The task was to determine at which biaxial strain in the (001) plane Mo5Ge3 (I4/mcm) has a density of 9.719 g/cm³ to within 0.020 g/cm³. I answered it with r2SCAN runs in the unnamed code. Calculations can be carried out at -1.6, -0.8, 0, +0.8 and +1.6 % and at no other setting.

At -1.6 %, the first result was 9.825 g/cm³. At this point the result is too high. I know that stretching a crystal usually lowers its density, so the next setting to try is -0.8 %. It gave 9.731 g/cm³. The result lies within the tolerance of the target, so no further runs are needed.